**Searching films with (10-10) faces for a given ionisation energy**

Which of 9 films with (10-10) faces has an ionisation energy of 4.490 eV, within 0.080 eV? Candidates are calculated one at a time, using PBE in VASP 6.6.1.

The band gap of every candidate is known from earlier calculations. It is listed below.

| candidate | crystal structure | film | band gap (eV) |
|---|---|---|---|
| CaMgS2(10-10) | R-3m | 6.7 Å | 1.839 |
| GaAs(10-10) | wurtzite | 3.5 Å | 1.619 |
| BN(10-10) | wurtzite | 11.1 Å | 3.822 |
| AlAs(10-10) | wurtzite | 14.0 Å | 1.484 |
| ScAlN2(10-10) | R-3m | 4.4 Å | 0.149 |
| ZnSe(10-10) | wurtzite | 3.5 Å | 2.215 |
| GaP(10-10) | wurtzite | 16.8 Å | 1.405 |
| SiO2(10-10) | P3_121 | 7.2 Å | 2.000 |
| GaSb(10-10) | wurtzite | 3.8 Å | 1.122 |

Earlier results for films with (10-10) faces show a trend. Those with a larger band gap mostly have a higher ionisation energy. This guides the choice.

ZnSe(10-10) is calculated first. It gives 5.761 eV. Too high. GaSb(10-10), with a smaller band gap of 1.122 eV, comes next. It yields 4.922 eV. By a linear estimate, the target lies near a band gap of 0.559 eV. The next candidate is ScAlN2(10-10) (0.149 eV), the closest left. It gives 3.447 eV. The search ends without a match. Based on the results so far and the rule that guided the search, the wanted crystal should have a band gap between 0.149 eV and 1.122 eV. No untried candidate falls in that range. The closest result was that of GaSb(10-10), at 4.922 eV.